Finding the pressure at which Ta2O5 (Cmmm) has the wanted mean nearest-neighbour distance

The question for Ta2O5 (Cmmm) is at which pressure its mean nearest-neighbour distance reaches 1.9362 Å, within 0.0010 Å. We answer it with PBEsol calculations in VASP. The calculations can be done at 0, 2.5, 5 and 7.5 GPa and at no other settings.

The search begins at 2.5 GPa, with a result of 1.9294 Å. Our current value was too low. Physics helps here: pressure usually brings the atoms closer together. That fixes the side of the next setting, 0 GPa, and the run there gave 1.9362 Å. That meets the target of 1.9362 Å within the tolerance, which ends the search after two runs.